AlIn4Sb5 (Imm2): the pressure that gives the wanted minimum direct gap

For AlIn4Sb5 (Imm2), the pressure giving a minimum direct gap of 0.904 eV (within 0.010 eV) is determined by a series of HSE06 runs in VASP. Prior to these calculations, the structures had been relaxed with PBEsol. No settings other than 0, 0.5, 1, 1.5 and 2 GPa were considered in the runs.

The first calculation, at 0 GPa, results in 0.752 eV. A value that is too low was obtained in the first run, which used the extreme setting. Only one side is therefore left, and 0.5 GPa is run next, giving 0.830 eV.

From the last two runs, a straight line suggests about 0.97 GPa. The closest setting available is 1 GPa, which yields 0.904 eV. This is within the tolerance, and the search is ended.